## Searching among crystals that contain iodine for a wanted formation energy

There are 10 crystals that contain iodine to choose from. The target is a formation energy of -0.9934 eV/atom, with a tolerance of 0.0400 eV/atom. The candidates are calculated one after another with PBE in VASP. The table below lists the mean nearest-neighbour distance of each candidate. These values come from earlier calculations.

```
candidate           mean nearest-neighbour distance (Å)
CsGeI2Br (Fmmm)                                   3.145
FeI3O9 (P6_3)                                     1.852
Zr2Ge2PI (P4mm)                                   2.752
Cs2AlCuI6 (P4/mmm)                                3.056
CsRbICl (P4mm)                                    3.453
Cs5RbI6 (P2/m)                                    3.991
Nb2Se8I (I422)                                    2.537
Li2ScInI6 (Fm-3m)                                 3.215
Pb3As4P2I4 (P3m1)                                 2.546
Rb2HfI6 (Fm-3m)                                   3.152
```

Earlier results for crystals that contain iodine show a trend. Those with a larger mean nearest-neighbour distance mostly have a lower formation energy. We use this to guide the choice.

The first crystal to be calculated is Rb2HfI6. It gives -1.3402 eV/atom. This result is too low. So the next candidate should have a smaller mean nearest-neighbour distance. I chose Zr2Ge2PI, with a mean nearest-neighbour distance of 2.752 Å. It gives -0.6624 eV/atom. Following a linear estimate, the target should lie at a mean nearest-neighbour distance of about 2.947 Å. No remaining crystal is closer to this than Cs2AlCuI6, at 3.056 Å. Its result is -0.9320 eV/atom. The last two results define a straight line. On this line, the target lies at a mean nearest-neighbour distance of about 3.125 Å. The next candidate is CsGeI2Br, with 3.145 Å. It gives -0.9788 eV/atom. The search ends with CsGeI2Br. Its value of -0.9788 eV/atom meets the target.